### Tuning the volume per atom of Al4SbP3 (P-43m) by strain along [001] under uniaxial stress

At which strain along [001] under uniaxial stress does the volume per atom of Al4SbP3 (P-43m) reach 21.92 Å³, within 0.01 Å³? We answer this with calculations using MACE-MPA-0+D3(BJ) in MACE. Runs can be done at -1, 0, +1 and +2 %, and at no other setting.

The first setting tried is 0 %, which gives 21.97 Å³. At this point the result is too high. It is known that stretching a crystal usually gives it more volume. Applying this, the next setting is -1 %, and the run gives 21.92 Å³. No further runs are needed, because this value is within the tolerance. In total, the search took two runs.